The aim here is a volume per atom of 44.3 Å³ for KI (rock salt), to within 0.3 Å³, by adjusting the share of K replaced by Rb. Each trial is a calculation with PET-OMAD-S in UPET 0.3.1. The calculations can only be carried out at a fixed set of settings, namely 0, 25, 75 and 100 %.

At 0 %, the starting point, the result is 43.0 Å³. The first run already used a setting at one end of the available range, and its result came out too low. That leaves only settings on one side to try, so the next run uses 25 %. It gives 44.4 Å³. The value now falls within the accepted range around the target, so the search is complete after two runs.